**Finding the biaxial strain in the (100) plane that gives SrSnO3 (Imma) a chosen mean nearest-neighbour distance**

Which biaxial strain in the (100) plane brings the mean nearest-neighbour distance of SrSnO3 (Imma) to 2.172 Å, give or take 0.003 Å? Runs with r2SCAN in VASP 6.6.1 settle it. The available runs cover -2, -1, 0, +1 and +2 % and nothing in between.

We start at 0 % and obtain 2.149 Å. The value so far is too low. Since stretching a crystal usually moves its atoms apart, the next setting to try is +2 %, which gives 2.173 Å.

This result falls inside the tolerance, and the search stops here. An interpolation between the runs places exactly 2.172 Å near +1.92 %.